Among 12 crystals that contain arsenic, one with a degree of spin polarisation near the Fermi level of 48 % (tolerance 3 %) is sought. Candidates are calculated one by one using PBE in Quantum ESPRESSO. The candidates and their mean nearest-neighbour distances, as obtained in earlier calculations, are listed here.

| candidate | mean nearest-neighbour distance (Å) |
|---|---|
| Ca3VAs2C (P-6m2) | 2.59 |
| LiFeAs (P4/nmm) | 2.46 |
| BaMn2As2 (I4/mmm) | 2.61 |
| FePtAs (P-62m) | 2.51 |
| SrCo2As2 (I4/mmm) | 2.52 |
| MnCoAs2 (Pmn2_1) | 2.34 |
| MnFeAs2O6 (Cm) | 1.87 |
| MnNiAs (half-Heusler) | 2.44 |
| TiAlAs2 (P-4m2) | 2.50 |
| Mn2SbAs (P-6m2) | 2.61 |
| BaCoNiAs2 (I-4m2) | 2.57 |
| MnPdAs (P-62m) | 2.58 |

Guiding rule, from earlier results for crystals that contain arsenic: the mean nearest-neighbour distance and the degree of spin polarisation near the Fermi level mostly move in opposite directions, so a larger mean nearest-neighbour distance points to a lower degree of spin polarisation near the Fermi level. The first candidate is Ca3VAs2C. Its degree of spin polarisation near the Fermi level comes out as 25 %. Below target. The next candidate, LiFeAs, has a smaller mean nearest-neighbour distance of 2.46 Å and returns 47 %. This crystal meets the target, and no further candidates need to be checked.